### Finding the strain along [100] under uniaxial stress that gives Mo2C (Pbcn) the uniaxial stress we want

The question here is simple: which strain along [100] under uniaxial stress gives Mo2C (Pbcn) a uniaxial stress of 4.15 GPa, to within 0.90 GPa? We answer it step by step with PBE calculations in GPAW. You cannot pick any setting you like, though. A run can be carried out at -3, -1.5, +1.5 and +3 % only.

Our first calculation is at −3 %. The result is −9.82 GPa. So far the value is too low. Since more stretching needs more tensile stress, the next setting to try is −1.5 %, which gives −4.69 GPa. The last two runs define a straight line, which crosses the target near +1.1 %. The closest setting on offer is +1.5 %. It gives 4.38 GPa. That is close enough to the target of 4.15 GPa, and we can stop.

For reference, here are all of the runs from this example, in the order we made them.

\begin{tabular}{lr}
\hline
strain (\%) & uniaxial stress (GPa) \\
\hline
-3 & -9.82 \\
-1.5 & -4.69 \\
1.5 & 4.38 \\
\hline
\end{tabular}